# Search over number of layers for a target minimum direct gap of SnO (P4/nmm)

The question addressed is at which number of layers the minimum direct gap of SnO (P4/nmm) reaches 3.1 eV, within 0.1 eV. This is answered by rVV10 calculations in VASP 6.6.1. Prior to these calculations, all structures were relaxed with PBE+D3(BJ). Calculations can be carried out only at the following settings: 1, 2, 3 and 5 layers.

A first run was made at 2 layers, giving 2.1 eV. The result is too low. Since one run does not show which way to go, a second run was made at 1 layer, giving 3.1 eV. The value is accepted, since it falls within the tolerance of the target. The search ends after two runs.